# Finding the strain along [0001] under uniaxial stress that gives Zn4TeSeS2 (P3m1) the wanted transverse strain

We look for the strain along [0001] under uniaxial stress that gives Zn4TeSeS2 (P3m1) a transverse strain of 0.252 %, within 0.050 %, using PBEsol calculations in GPAW 26.7.0. You may choose from -2, -1, +1 and +2 %, and no other settings are possible.

The search begins at +2 %, which gives −0.475 %.

So far the result is too low, and it is known that a crystal that is stretched in one direction usually shrinks across it. The search therefore continues with +1 % and obtains −0.244 %.

A straight line through the last two runs reaches the target at about −1.1 %. The nearest available setting is −1 %, which gives 0.256 %.

Since this is within the tolerance, no further runs are needed. In total the search took three runs.